In this search, the setting that changes is the biaxial strain in the (100) plane, and the goal is a density of 4.273 g/cm³ for TiO2 (Pbcn), within 0.006 g/cm³. All runs use PBE in VASP. It helps to keep in mind that the calculations cover just -1.5, -0.75, 0, +0.75 and +1.5 %, and nothing beyond these settings.

Starting at -0.75 %, the calculation returns 4.242 g/cm³. The value so far is too low. Since stretching a crystal usually lowers its density, the next setting to try is -1.5 %, on the side this points to. It gives 4.275 g/cm³. This result is within the tolerance, which brings the search to an end.